Finding a crystal with the wanted Fermi velocity among crystals that contain antimony

The question was which of 10 crystals that contain antimony had a Fermi velocity of 6.471 ×10⁵ m/s, within 0.200 ×10⁵ m/s. I calculated the Fermi velocity for one candidate at a time with SCAN in VASP. The structures were not relaxed in these runs, as that had already been done with r2SCAN. The mean atomic mass of each candidate was already known and is listed below.

| candidate | structure | mean atomic mass (u) |
|---|---|---|
| InAuSb2 | P3m1 | 139 |
| CuSbTe2 | R3m | 110 |
| GaInSb2 | P4/mmm | 107 |
| PtSb | NiAs type | 158 |
| Cu2AuSb | F-43m | 111 |
| InBSb2 | R3m | 92 |
| InBSb2 | P3m1 | 92 |
| CuSbSe2 | R3m | 86 |
| Ag3Sb | Pmm2 | 111 |
| BSbN2 | R3m | 40 |

Among crystals that contain antimony, earlier results showed mean atomic mass and Fermi velocity mostly rising together: a higher mean atomic mass usually meant a higher Fermi velocity. This guided the choice.

The search began with CuSbSe2, for which I got 4.128 ×10⁵ m/s. Since the value was too low, I went for Cu2AuSb, with a higher mean atomic mass of 111 u. It came out at 5.308 ×10⁵ m/s. The last two points, on a straight line, pointed to a mean atomic mass of about 136 u. Among the remaining crystals, InAuSb2 with 139 u was closest. It gave 6.568 ×10⁵ m/s. Since that was close enough to 6.471 ×10⁵ m/s, this crystal was the one sought.